The question here is which pressure brings the band gap of MgGeO3 (R32) to 2.57 eV, within 0.02 eV. I ran PBE in CP2K to find it. The available runs cover 0, 2, 4 and 8 GPa and nothing in between.

The run at 0 GPa comes out at 2.36 eV. My first run used a setting at one end of the available range, and the value came out too low. That left only the settings on one side. I ran 2 GPa next, and it gave 2.47 eV. From a straight line through the last two runs I expect the target near 3.8 GPa, so I go to 4 GPa, the closest available. The result is 2.57 eV. This result meets the target within the tolerance, and three runs were enough.